## Target uniaxial stress of Zn5Se2S3 (R3m) reached through the strain along [1-100] under uniaxial stress

Calculations with PBE in VASP 6.6.1 are used to find the strain along [1-100] under uniaxial stress at which Zn5Se2S3 (R3m) has a uniaxial stress of 1.11 GPa, to within 0.20 GPa. No settings other than -2, -1, +1 and +2 % were considered in the runs.

The search is started at +1 %, which gives 0.82 GPa. It is known that more stretching needs more tensile stress. As the current value is too low, +2 % is run next and gives 1.63 GPa. No available setting gives a value within the tolerance. The target of 1.11 GPa lies between the results for +1 % and +2 %, which are neighbours. Of these, +1 % is closer, at 0.82 GPa, and a linear estimate places the target at about +1.4 %.